### Crystals that contain indium: screening for a target minimum direct gap

Of 10 crystals that contain indium, the one whose minimum direct gap equals 1.23 eV to within 0.09 eV is to be identified. Calculations are done singly, with PBE0 using the unnamed plane-wave code. The geometries were not relaxed in these calculations but taken from an earlier relaxation with LDA. The following table gives the known mean atomic mass of each candidate.

```
candidate    structure  mean atomic mass (u)
AlIn3P4          P-43m                 61.92
InN           wurtzite                 64.41
InGaZnO4           R3m                 44.85
InAlN2            P3m1                 42.45
InAs          wurtzite                 94.87
InSb          wurtzite                118.29
Ga2In3As2P3       Imm2                 72.67
ScInCdO4           R3m                 48.03
Y2ScInN4          R-3m                 49.20
InP           wurtzite                 72.90
```

In earlier work on crystals that contain indium, crystals with a higher mean atomic mass have mostly shown a smaller minimum direct gap. The next candidate is chosen with this in mind.

For Ga2In3As2P3, the first candidate, the calculation gave 2.01 eV. The value lies above the target. The next calculation was for InAs, which has a higher mean atomic mass (94.87 u), and the result was 1.22 eV. The result matches the target of 1.23 eV, so this is the crystal that was looked for. The search took two runs.